# Required biaxial strain in the (0001) plane for a target mean nearest-neighbour distance in GaIn3Se3S (P3m1)

We need the biaxial strain in the (0001) plane that brings the mean nearest-neighbour distance of GaIn3Se3S (P3m1) to 2.5957 Å, within 0.0009 Å. Runs are made with PBE+D3(BJ) in CP2K. The run grid is fixed at -1, -0.5, 0, +0.5 and +1 %. Points between these settings cannot be run.

We begin at 0 % and get 2.5913 Å. The value so far is too low. Since stretching a crystal usually moves its atoms apart, the next setting is +1 %. It gives 2.6002 Å. A straight line through the last two runs reaches the target at about +0.49 %. The nearest available setting is +0.5 %. It gives 2.5958 Å. This falls within the tolerance, and the search is done.